We used CP2K 2026.2 with PBE to work out which biaxial strain in the (001) plane gave Ta3CrMo2N6 (C2/m) a volume per atom of 9.871 Å³, allowing 0.020 Å³ either way. Only the settings -2.25, -1.5, -0.75 and 0 % are admissible for the calculations.

At 0 %, the starting point, the calculation gave 10.209 Å³. At this point the value was too high. We knew that stretching a crystal usually gives it more volume, so we moved to -1.5 %, which gave 9.976 Å³.

From the last two runs, a linear estimate gave about -2.18 %. We could not run exactly there, so we took -2.25 % and got 9.861 Å³. That was within the tolerance, so we stopped there.

Here are all the runs we just went through, in the order we did them.

| strain (%) | volume per atom (Å³) |
|---|---|
| 0 | 10.209 |
| -1.5 | 9.976 |
| -2.25 | 9.861 |